## The surface energy of films with (11-20) faces and the choice of a candidate

Among 14 films with (11-20) faces, a crystal is sought whose surface energy is 0.55 J/m², within 0.07 J/m². Each candidate is calculated in turn with PET-OMAD-S, using UPET. Values of mean nearest-neighbour distance from prior calculations are available for all candidates:

\begin{tabular}{lrrr}
\hline
candidate & crystal structure & film & mean nearest-neighbour distance (Å) \\
\hline
KLuS2(11-20) & R-3m & 6.0 Å & 2.7113 \\
NaAgBrCl(11-20) & R3m & 4.1 Å & 2.6162 \\
CdZnS2(11-20) & P3m1 & 3.9 Å & 2.2990 \\
Li2WGeO6(11-20) & R-3 & 10.1 Å & 1.8386 \\
HgCdTe2(11-20) & P3m1 & 4.5 Å & 2.7410 \\
TaPbS2(11-20) & P6\_3/mmc & 5.1 Å & 2.4974 \\
SiC7(11-20) & P3m1 & 6.6 Å & 1.5199 \\
Li5In4(11-20) & P-3m1 & 4.7 Å & 2.8606 \\
ScInN2(11-20) & R-3m & 4.9 Å & 2.1769 \\
InAs(11-20) & wurtzite & 6.4 Å & 2.6210 \\
BaMg2P2(11-20) & P-3m1 & 6.6 Å & 2.6740 \\
LiNbO3(11-20) & R3c & 10.4 Å & 1.8772 \\
SrCaTeS(11-20) & R3m & 8.8 Å & 2.8359 \\
MgZn2CdS4(11-20) & P3m1 & 5.9 Å & 2.3124 \\
\hline
\end{tabular}

Within films with (11-20) faces, earlier data show that crystals with a larger mean nearest-neighbour distance mostly have a lower surface energy. This is used to direct the search. For the first candidate, HgCdTe2(11-20), the surface energy is found to be 0.17 J/m². As the value is below the target, TaPbS2(11-20) is tried next, having a smaller mean nearest-neighbour distance (2.4974 Å). It yields 1.08 J/m². By a linear estimate from the last two results, the target corresponds to a mean nearest-neighbour distance of about 2.6393 Å. The nearest remaining candidate is InAs(11-20), at 2.6210 Å. It gives 0.50 J/m². This lies within the tolerance of the target, and the crystal is the one looked for. The search ends after three runs.